To find the pressure at which Mg2ZnCdO4 (P4/mmm) had a maximum zone-centre phonon frequency without LO shift of 629 cm⁻¹, within 3 cm⁻¹, a series of PBEsol calculations was run in VASP 6.6.1. The calculations were restricted to the settings 0, 3, 6 and 12 GPa, and no other values were accessible.

Starting at 6 GPa, the first result was 597 cm⁻¹. The value was too low. Since one run alone did not show which way to go, a second run followed at 3 GPa, giving 579 cm⁻¹. A straight line through the last two runs reached the target at about 11.3 GPa. The nearest available setting was 12 GPa, which gave 629 cm⁻¹. At 12 GPa the result, 629 cm⁻¹, met the target, so no further runs were needed beyond these three runs.